We ask at which biaxial strain in the (001) plane the density of AlCoAgAs (Pm) reaches 7.16 g/cm³ within 0.01 g/cm³, and answer this with PET-OMat-S calculations in UPET. We compute this quantity only at -2.25, -1.5, -0.75 and 0 %.

A first calculation at 0 % gives 7.12 g/cm³. So far the value is too low. The known trend that stretching a crystal usually lowers its density points toward -1.5 %, and the run there produces 7.20 g/cm³.

Drawing a straight line through the two latest results places the target at about -0.75 %. At the nearest setting, -0.75 %, we find 7.16 g/cm³. This result lies within the tolerance, and the search ends.